Using VASP 6.6.1 with PBE, we determine the pressure at which the mean nearest-neighbour distance of NaLiSi2 (Imm2) comes to 2.534 Å, allowing a tolerance of 0.005 Å. Runs are limited to 0, 1.5, 3 and 6 GPa, and no intermediate settings are available.

The initial calculation at 6 GPa yields 2.430 Å. Physically, pressure usually brings the atoms closer together. As the value so far is too low, the next run was made with 3 GPa, which yields 2.468 Å. This step went the right way without reaching the target. Continuing in the same direction to 0 GPa gives 2.534 Å. With this, the target of 2.534 Å is met within the tolerance, and the search stops here.